The question for NaLiS2 (P6_3/mmc) is at which biaxial strain in the (0001) plane its density reaches 2.00 g/cm³, within 0.01 g/cm³. We answer it with PBEsol calculations in GPAW. The calculations can be done at -3, -1.5, 0, +1.5 and +3 % and at no other settings.

Our first calculation was done at 0 %. It gives 2.04 g/cm³.

Our current value was too high. Physics helps here: stretching a crystal usually lowers its density. That fixes the side of the next setting, +1.5 %, and the run there gave 2.00 g/cm³. This result is inside the tolerance, so the search is complete.